Which of 14 crystals that contain tin has an effective electron mass of 0.520 mₑ, within 0.040 mₑ? We calculate the effective electron mass with PBEsol in VASP 6.6.1, one candidate at a time. The following table collects the band gap of the candidates, as earlier calculations give it.

\begin{tabular}{lrr}
\hline
candidate & structure & band gap (eV) \\
\hline
BaSrHfSnO6 & I-4 & 4.01 \\
Hf3SnO8 & P4/mmm & 1.71 \\
ZrHf6SnO16 & Amm2 & 3.92 \\
Zn4SiSnO8 & I-4 & 1.71 \\
Hf2GeSnO8 & Cm & 2.54 \\
Hf3Si2Ge2SnO16 & P1 & 3.65 \\
ZrSi2SnO8 & P3m1 & 3.18 \\
Mg2GeSnAs2P2 & C2 & 1.04 \\
CaTa4Sn3O14 & R-3m & 1.24 \\
SrSn2PbO6 & Fm-3m & 1.36 \\
SnSiO4 & C222\_1 & 2.98 \\
SnPbBiSbCl2O4 & Cm & 1.44 \\
Ti3SnSe8 & P-4 & 0.86 \\
Y3Sn6N11 & P4bm & 0.87 \\
\hline
\end{tabular}

To choose among the candidates, the search uses what earlier results show for crystals that contain tin, namely that a larger band gap mostly comes with a larger effective electron mass.

The search starts with Mg2GeSnAs2P2, whose effective electron mass comes out as 0.102 mₑ. The value falls short, so the search moves to a larger band gap. Hf2GeSnO8, at 2.54 eV, returns 0.458 mₑ. From a straight line through the last two results, the target corresponds to a band gap of about 2.80 eV. Of the crystals left, SnSiO4 (2.98 eV) fits best and returns 0.538 mₑ. So the search ends here, with the crystal it looks for.